This record addresses the following question: at which share of S replaced by Se does the lattice parameter a of Na2Cd3S4 (P-43m) reach 6.30 Å, within 0.01 Å? The answer is determined by calculations with PET-OMAD-S in UPET. Calculations are available only at the following settings: 0, 25, 50, 75 and 100 %.

The search begins at 25 %, where the result is 6.11 Å. Being too low, the result calls for a second run. With no direction known from one run, 0 % is chosen, giving 6.05 Å.

The last step moved away from the target, so the next run is made on the other side, at 75 %. It gives 6.23 Å. The last step moved in the right direction but not far enough. The next run, at 100 %, gives 6.30 Å. The search is complete. The setting 100 % gives 6.30 Å, within the tolerance.